Candidates among crystals of space group Cm for a specified effective electron mass

This brief looks among 10 crystals of space group Cm for one with an effective electron mass of 0.639 mₑ, with a tolerance of 0.040 mₑ. Runs use PBE in VASP, one candidate at a time.

Known band gaps from earlier calculations, one per candidate:

```
candidate,band gap (eV)
Cs4SnPbSe6,1.1
Al2Ga2InP5,1.6
Na3Li2Ag3Se4,0.4
K8Ag2Au2Bi3Sb,0.9
Zn4TeS3,0.8
Sc2HfSiO7,4.4
In4Te2SeS,0.5
CsLiH4SO5,4.5
Ge2BiSbSe5,0.4
Zr2HfTiO8,2.8
```

Within crystals of space group Cm, earlier results link a larger band gap to a larger effective electron mass in most cases. I let this steer the search.

1. The first candidate is Sc2HfSiO7, and its effective electron mass comes out as 2.250 mₑ.
2. The result is above the target. Next is Na3Li2Ag3Se4, whose band gap is smaller at 0.4 eV. It gives 0.201 mₑ.
3. The linear estimate from the last two runs is a band gap near 1.3 eV. The closest remaining candidate is Cs4SnPbSe6, at 1.1 eV. It gives 0.657 mₑ.

It matches the target of 0.639 mₑ, and I stop after three runs.